I searched for the biaxial strain in the (10-10) plane that gives ZnGeO3 (R3c) a band gap of 2.693 eV, accepting a deviation of 0.030 eV. All runs used HSE06@PBE with GPAW. The geometries used here come from an earlier relaxation with PBE. Runs are possible at -2, -1, 0, +1 and +2 % and at no other settings.

At 0 %, the calculation gives 3.053 eV. Because the result is too high and the trend is not yet known, I ran a second calculation at -1 %. The result was 3.195 eV. A straight line through the last two runs reaches the target at about +2.5 %. The nearest available setting is +2 %, which gave 2.674 eV. This meets the target within the tolerance. The search is complete after three runs.